### Adjusting the biaxial strain in the (001) plane to give Nb3Au2 (I4/mmm) a chosen in-plane stress

For Nb3Au2 (I4/mmm), the task is to find the biaxial strain in the (001) plane at which the in-plane stress comes to -1.3 GPa, give or take 0.3 GPa. The runs were done with r2SCAN in VASP 6.6.1. Keep in mind that we can only run the calculations at -1, -0.5, +0.5 and +1 %, so the answer has to be one of those settings.

The first run, at +0.5 %, gives 1.4 GPa.

The current result is too high, and more stretching needs more tensile stress. Putting those two together, the next setting to try was -1 %. It gave -2.9 GPa.

From the last two runs, a linear estimate gives about -0.44 %. Taking the nearest available setting, -0.5 %, the result is -1.4 GPa.

Since this is within the tolerance, the search is finished, with three runs in total.